Here we're looking for the strain along [1-100] under uniaxial stress that gives BN (P6_3/mmc) a volume per atom of 8.919 Å³, within 0.020 Å³. The calculations are done with rev-vdW-DF2 in VASP 6.6.1. We can only run it at -3, -1.5, 0, +1.5 and +3 %, so those are the settings to pick from.

At +3 %, the result is 9.156 Å³.

We know that stretching a crystal usually gives it more volume. With the current value too high, the sensible next step is 0 %, and that gives 8.931 Å³. That does it: at 0 % we get 8.931 Å³, which meets the target of 8.919 Å³ after two runs.